You wanted to know which of the 12 crystals that contain bromine has a formation energy of -1.858 eV/atom, within 0.070 eV/atom. Since the formation energy has to be calculated for one candidate at a time, I ran them one after another with PBE+D3(BJ) in SIESTA. For each candidate, the mean nearest-neighbour distance is known from earlier calculations. Here they are:

| candidate | structure | mean nearest-neighbour distance (Å) |
|---|---|---|
| NaLi3Br4 | Pm-3m | 2.779 |
| LiBr | wurtzite | 2.515 |
| AgBr | rock salt | 2.875 |
| Na3LiBr4 | Pm-3m | 2.904 |
| CuAgIBr | R3m | 2.571 |
| Rb3BrCl2 | P-6m2 | 3.333 |
| CsGeBr2Cl | Cm | 2.851 |
| K3BrCl2 | Immm | 3.143 |
| K3BrCl2 | P-6m2 | 3.176 |
| Cs3BrCl2 | P-6m2 | 3.511 |
| LiBr | zinc blende | 2.516 |
| Li2CuBr3 | P-3m1 | 2.683 |

Earlier results for crystals that contain bromine show that those with a larger mean nearest-neighbour distance mostly have a lower formation energy, and I used this to guide the choice.

The search began with Cs3BrCl2, at -2.259 eV/atom. That is too low, so next I took a crystal with a smaller mean nearest-neighbour distance: K3BrCl2 (P-6m2), whose mean nearest-neighbour distance is 3.176 Å. It gave -2.159 eV/atom. This was too low, which called for a smaller mean nearest-neighbour distance. I chose K3BrCl2 (Immm) at 3.143 Å, and the result was -2.231 eV/atom. Against expectation, the value for K3BrCl2 (Immm) drifted away from the target, a sign that the mean nearest-neighbour distance is not all that matters. I went on searching. To bring the value up, the next candidate needed a smaller mean nearest-neighbour distance, so I took Na3LiBr4 (2.904 Å), which gave -1.882 eV/atom. This is therefore the crystal the search was meant to find, reached after four runs.